# Effective hole mass among crystals that contain aluminium

The question addressed here is which of 17 crystals that contain aluminium has an effective hole mass of 1.41 mₑ, within 0.05 mₑ. The effective hole mass is calculated for one candidate at a time with PBEsol in FLEUR MaX-R8.1. Prior to these calculations, the structures were relaxed with r2SCAN. Previous calculations have established the minimum direct gap of each candidate, and these values are summarized in the table.

| candidate | structure | minimum direct gap (eV) |
|---|---|---|
| SrAlSnH | P3m1 | 1.2 |
| Al2InAsP2 | P3m1 | 1.6 |
| ZrAlAu | half-Heusler | 0.5 |
| Sc6AlInN8 | C2/m | 0.5 |
| AlGa2As2P | P3m1 | 1.0 |
| InAlSb2 | P3m1 | 0.3 |
| AlGaAsP | R3m | 1.2 |
| AlCuSeS | Pmm2 | 1.0 |
| AlCdNO | Pmc2_1 | 1.5 |
| LiTiAlPd | F-43m | 1.2 |
| Al2SbAs | P-4m2 | 0.6 |
| BaZrAl2O6 | P4/mmm | 2.1 |
| Sc4AlInN6 | C2/m | 1.6 |
| ScAlO3 | C2/c | 4.0 |
| Al3GaOs2 | C2 | 0.9 |
| AlGaSbAs | R3m | 0.3 |
| AlInO3 | P6_3/mmc | 2.6 |

Among crystals that contain aluminium, previous calculations indicate that a larger minimum direct gap generally accompanies a larger effective hole mass. The search is directed accordingly.

Starting with InAlSb2, the calculated effective hole mass amounts to 0.07 mₑ. As the result is too low, AlInO3 is chosen next, its minimum direct gap of 2.6 eV being larger. It produces 1.43 mₑ. This crystal is therefore the one sought, and the search concludes.